Calculations (PBE0@PBE, GPAW 26.7.0) are used to find at which shear strain between [010] and [100] the minimum direct gap of W2MoO9 (Cmmm) equals 3.18 eV, to within 0.01 eV. Relaxation of the structures had been done with PBEsol in advance. The available settings are limited to 0, +1.12, +2.25 and +3.38 %.

The first run is made at +2.25 %. Result: 3.16 eV. Result too low. A second setting, +3.38 %, is tested to fix the direction. It gives 3.12 eV. Since the last step was in the wrong direction, the next run is at 0 %: 3.21 eV. The linear estimate is about +1.1 %. Nearest setting: +1.12 %. Result: 3.18 eV. The result lies within the tolerance of the target, so the search was ended after four runs.